Using PBEsol in the unnamed plane-wave code, we calculate the estimated Vickers hardness of candidates from a set of 12 crystals that contain nitrogen, one at a time, until one lies within 0.4 GPa of 13.3 GPa. The table below lists the volume per atom of each candidate, taken from earlier calculations.

\begin{tabular}{lr}
\hline
candidate & volume per atom (Å³) \\
\hline
SiGeSnN4 (P2\_1/m) & 13.00 \\
Al4GaInN6 (Cm) & 11.36 \\
GaIn2As2N (I-4m2) & 21.58 \\
GaIn3N4 (R3m) & 14.46 \\
Ga6AsN5 (P31m) & 12.84 \\
Al3InN4 (P-43m) & 11.58 \\
Ga2In4As3N3 (P3m1) & 19.60 \\
In6AsPN4 (P3m1) & 18.70 \\
Al5AsN4 (I-4) & 12.26 \\
GaIn3N4 (Pm) & 14.38 \\
Ge3Sn3N8 (R-3m) & 11.58 \\
Ga3InAs2N2 (P3m1) & 17.59 \\
\hline
\end{tabular}

For crystals that contain nitrogen, earlier results suggest that the volume per atom and the estimated Vickers hardness move in opposite directions: a larger volume per atom mostly means a lower estimated Vickers hardness. The choice of candidate follows this rule.

The search begins with GaIn3N4 (R3m). Its estimated Vickers hardness is 8.7 GPa. The value is below the target, so we go to a smaller volume per atom. Al4GaInN6, with 11.36 Å³, gives 15.1 GPa. A straight line through the last two results puts the target at a volume per atom of about 12.23 Å³. Among the remaining candidates, Al5AsN4 comes nearest (12.26 Å³), and it gives 13.0 GPa. With this result, the crystal we were after has been found.